The task is to find the share of Sn replaced by Pb at which LaSnO (P4/nmm) has a volume per atom of 22.90 Å³, within 0.04 Å³. The calculations are carried out with PBEsol in SIESTA. The set of available settings is limited to 0, 25, 50, 75 and 100 %.

A first run at 75 % yields 23.52 Å³. This is too high. With only one run it is not clear which way to go, so a second run is made at 25 %. It gives 23.11 Å³. We are getting closer but have not yet reached the target. A run further on, at 0 %, gives 22.90 Å³. That is within the tolerance, so the search finishes after three runs.

All of the runs mentioned in this section are set out in the table below, in order of when they were carried out.

| share replaced (%) | volume per atom (Å³) |
|---|---|
| 75 | 23.52 |
| 25 | 23.11 |
| 0 | 22.90 |